Finding the biaxial strain in the (100) plane at which Si2SnO6 (C2/c) reaches a target volume per atom

This section seeks the biaxial strain in the (100) plane that brings the volume per atom of Si2SnO6 (C2/c) to 12.076 Å³, within 0.020 Å³. The calculations are done with rigid-ion Morse in LAMMPS. Only the settings -1, -0.5, 0, +0.5 and +1 % were available for the runs.

At 0 %, the first run yields 12.225 Å³.

It is known that stretching a crystal usually gives it more volume. With the present value too high, the next run therefore uses −1 %, which yields 12.070 Å³.

Here the tolerance is met, and the search stops after two runs in total.

Exactly 12.076 Å³ would follow, by interpolation between the runs, at about −0.961 %.